Among 11 films with (11-20) faces that contain phosphorus, one with a work function of 4.2 eV within 0.1 eV is sought. Each candidate is calculated separately using PBEsol in VASP 6.6.1.

Earlier calculations provide the mean nearest-neighbour distance for all candidates, as listed below.

| candidate | crystal structure | film | mean nearest-neighbour distance (Å) |
|---|---|---|---|
| SrIn2P2(11-20) | P6_3/mmc | 6.1 Å | 2.6001 |
| Hf2P2S(11-20) | P-3m1 | 5.6 Å | 2.4144 |
| Al2PN(11-20) | R-3m | 9.4 Å | 2.0268 |
| AsP(11-20) | R3m | 16.3 Å | 2.3515 |
| LuScPCl(11-20) | R3m | 5.7 Å | 2.5832 |
| InBP2(11-20) | P3m1 | 5.4 Å | 2.0829 |
| GaBP2(11-20) | R3m | 5.3 Å | 2.0328 |
| InSb2P3(11-20) | P-6m2 | 4.6 Å | 2.5716 |
| TaNbP2(11-20) | P-6m2 | 6.6 Å | 2.4616 |
| B2PN(11-20) | R3m | 13.0 Å | 1.6463 |
| Fe2Ni2AsP(11-20) | R-3m | 3.7 Å | 2.2129 |

Earlier results for films with (11-20) faces that contain phosphorus show that those with a larger mean nearest-neighbour distance mostly have a smaller work function. This was used to guide the choice.

The search begins with Fe2Ni2AsP(11-20), which gives 4.6 eV. The value is above the target, and Hf2P2S(11-20), with a larger mean nearest-neighbour distance of 2.4144 Å, is tried next. It gives 4.1 eV. The search ends here, as this crystal fits the target. In total, two runs were made.